Which biaxial strain in the (0001) plane brings the mean nearest-neighbour distance of La2O3 (P6/mmm) to 2.430 Å, within 0.002 Å? Calculations with PBEsol, carried out in VASP 6.6.1, settle this. The available runs are limited to -2, -1, 0, +1 and +2 %.

We begin at 0 %. The result is 2.439 Å. At this stage the value is too high. Because stretching a crystal usually moves its atoms apart, the search moves to -2 %. The result is 2.421 Å. A linear estimate from the last two runs puts the target near -1.0 %. We run at -1 %, the closest available setting, and obtain 2.430 Å. This meets the target of 2.430 Å within the tolerance. The search stops after three runs.

For reference, the next table records every run in this section. The rows follow the order in which the runs were made.

```
strain (%)  mean nearest-neighbour distance (Å)
0                                         2.439
-2                                        2.421
-1                                        2.430
```